### Screening of crystals of four elements for a specified minimum direct gap

The question is which of 12 crystals of four elements has a minimum direct gap of 4.20 eV, within 0.10 eV. The minimum direct gap is calculated with LDA in GPAW 26.7.0, one candidate at a time. The atomic positions and cell shapes had been optimized beforehand with r2SCAN.

Each candidate's mean atomic mass, which is known in advance, appears in the following table.

```
candidate,mean atomic mass (u)
Sc2GaInO6 (R3),37
Si2GeSnO8 (C2),31
ZrSi2GeO8 (Cm),29
ScTaPb2O6 (Amm2),74
SrAl2SnO6 (R32),36
ZnPb3Se2S2 (P3m1),114
CsYHgSe3 (Cmcm),110
Sr2MgTeO6 (Fm-3m),42
SiGe2SnO8 (C2/m),35
Y3AgAs2Te2 (P-4m2),97
MgPb2TeO6 (Fm-3m),66
Na2MgC2O6 (R-3),17
```

In earlier results for crystals of four elements, the minimum direct gap mostly falls as the mean atomic mass rises, and this relation guided which candidate came next.

The first candidate is Sr2MgTeO6, whose minimum direct gap comes out as 2.50 eV. This is too low, so a crystal with a lower mean atomic mass is taken next: Na2MgC2O6, with a mean atomic mass of 17 u. It gives 4.50 eV. The straight line connecting the two most recent results reaches the target at a mean atomic mass of about 21 u, so ZrSi2GeO8, with 29 u, is calculated next. It gives 4.21 eV. Its result meets the target of 4.20 eV within the tolerance, which identifies it as the crystal sought.